**Finding the strain along [0001] under uniaxial stress that gives a target median optical transition energy for Bi2TeSe2 (R-3m)**

The aim is the strain along [0001] under uniaxial stress at which Bi2TeSe2 (R-3m) has a median optical transition energy of 2.21 eV (tolerance 0.01 eV). Runs were done with LDA in Elk 10.4.9. Geometries come from an earlier relaxation with HSE06+D3. There are no runs outside 0, +1.2, +2.4 and +3.6 %, so intermediate settings cannot be checked.

Starting at 0 % gives 2.14 eV. Too low at the extreme setting means the remaining settings are all on one side. The next run uses +1.2 % and returns 2.17 eV. From a linear estimate the target lies at about +2.8 %, so next is +2.4 %, the closest available. It gives 2.21 eV. This meets the target within the tolerance. Total: three runs.